At which share of Na replaced by Li does the lattice parameter a of NaH (rock salt) reach 3.919 Å, within 0.040 Å? PET-MAD-S 1.6+D3(BJ) calculations in UPET answer this. Calculations are limited to the settings 0, 25, 50, 75 and 100 %.

The run at 50 % comes first and returns 4.396 Å. The result is above the target, and the direction to move is not yet known. A run at 25 % gives 4.568 Å.

That moved away from the target. We switch to the other side, 75 %, and get 4.188 Å. The change helped but was not enough. At 100 %, further along, the result is 3.939 Å. That meets the target 3.919 Å within the tolerance. Search complete after four runs.

For reference, the following table collects the runs described above in the order in which they were made.

\begin{tabular}{lr}
\hline
share replaced (\%) & a (Å) \\
\hline
50 & 4.396 \\
25 & 4.568 \\
75 & 4.188 \\
100 & 3.939 \\
\hline
\end{tabular}